I want to find which of 11 crystals of space group Cm that contain selenium has a maximum zone-centre phonon frequency without LO shift of 181.48 cm⁻¹, within 8.00 cm⁻¹. I calculate the maximum zone-centre phonon frequency without LO shift for one candidate at a time with MACE-MPA-0 in MACE.

Listing the volume per atom of each candidate, taken from calculations done before:

```
candidate    volume per atom (Å³)
Cd5PbSe4S2                   30.4
CuAgGeSe3                    24.3
Li2GeSe3                     24.7
Zr2Hf2SeS7                   24.2
Nb5Se3S                      18.5
MnHg5Te4Se2                  34.0
MnZn5Te4Se2                  28.0
Ge2Bi2Se5                    28.9
Zn5SeS4                      20.9
Al3InSe6                     24.2
MnCd5Te4Se2                  33.8
```

For crystals of space group Cm that contain selenium, earlier results suggest that when the volume per atom is larger, the maximum zone-centre phonon frequency without LO shift is mostly lower. That guides my next pick. I started with MnCd5Te4Se2 and got 195.94 cm⁻¹. Too high. I moved to MnHg5Te4Se2, whose volume per atom is larger (34.0 Å³), and got 185.19 cm⁻¹. That matches 181.48 cm⁻¹ within tolerance, so I have my crystal.